Question: at which strain along [010] under uniaxial stress does the Fermi velocity of AgW3 (P2/m) reach 3.811 ×10⁵ m/s, within 0.020 ×10⁵ m/s? Calculations with PBE in VASP 6.6.1 answer it. Runs are possible only at -3, -2, -1 and 0 %.

The first try uses −2 % and yields 3.869 ×10⁵ m/s. The value lies above the target, and a single point gives no direction. We therefore try −3 % and get 3.952 ×10⁵ m/s. A straight line through the last two results puts the target at roughly −1.3 %. At −1 %, the nearest setting available, the value is 3.762 ×10⁵ m/s. The search ends without a match. The target of 3.811 ×10⁵ m/s lies between the results for −2 % and −1 %, two neighbouring settings, yet both miss by more than the tolerance. −1 % comes closest and gives 3.762 ×10⁵ m/s. Linear interpolation puts the target at about −1.5 %.